# Identifying a crystal among crystals of four elements with a required maximum zone-centre phonon frequency without LO shift

Among 10 crystals of four elements, a crystal with a maximum zone-centre phonon frequency without LO shift of 185 cm⁻¹, within 20 cm⁻¹, is sought. The candidates are calculated individually with SevenNet-l3i5 in SevenNet. Each candidate is listed below together with its known mean atomic mass.

| candidate | structure | mean atomic mass (u) |
|---|---|---|
| MgPb2SeS2 | P-3m1 | 96.97 |
| ZrHfGe2O8 | C222 | 45.25 |
| LiLaTi2O6 | P4/mmm | 33.76 |
| HfTiSn2O6 | Amm2 | 55.98 |
| InCoAu2Sb | P3m1 | 137.89 |
| TiNbAl5Co | P4/mmm | 41.83 |
| AuPdSnSb | P3m1 | 135.97 |
| LiGa2CuSe4 | I-4 | 65.73 |
| InTlTeSe | Ima2 | 131.44 |
| Al6CoNi3Ru2 | Cmmm | 49.92 |

In earlier results for crystals of four elements, the mean atomic mass and the maximum zone-centre phonon frequency without LO shift mostly move in opposite directions, so that a higher mean atomic mass tends to accompany a lower maximum zone-centre phonon frequency without LO shift. This informs the choice of candidate.

Calculation begins with ZrHfGe2O8, which gives 826 cm⁻¹. The last value being too high, InCoAu2Sb follows, with a higher mean atomic mass of 137.89 u. It returns 166 cm⁻¹. This is the crystal that was sought, and the search ends here.